At which strain along [11-20] under uniaxial stress does the minimum direct gap of HfSiC2 (P6_3mc) come to 0.76 eV, within 0.02 eV? This is determined from LDA calculations carried out in SIESTA 5.4.2. The calculations were performed on structures relaxed beforehand with PBEsol. Calculations can be carried out only at -3, -1.5, 0, +1.5 and +3 %.

The first run, at 0 %, gives 1.00 eV. As the result is too high and its dependence on the setting is not yet known, a second run follows at −1.5 %, which yields 0.90 eV.

A straight line through the last two runs reaches the target at about −3.6 %. The nearest available setting, −3 %, gives 0.75 eV. This value meets the target of 0.76 eV within the tolerance, and no further run is needed.